## Choosing the share of P replaced by Bi that gives GaP (zinc blende) a target gap between filled and empty levels

Using the unnamed code and PBEsol, we search for the share of P replaced by Bi at which GaP (zinc blende) reaches a gap between filled and empty levels of 1.369 eV within 0.040 eV. Calculations are available only at the following settings: 0, 3.7, 6.25 and 12.5 %.

Starting at 0 %, the calculation yields 1.454 eV. Here the first result is too high, and it came from an extreme setting. That leaves settings on one side only. Taking 6.25 % next, we obtain 1.059 eV. With the target between the values for 0 % and 6.25 %, we choose 3.7 % in between and find 1.243 eV. Since 0 % and 3.7 % are neighbours and their results straddle 1.369 eV without either falling within the tolerance, no available setting fits. The best we can do is 0 %, at 1.454 eV. Drawing a straight line between the two results, the target is reached at about 1.5 %.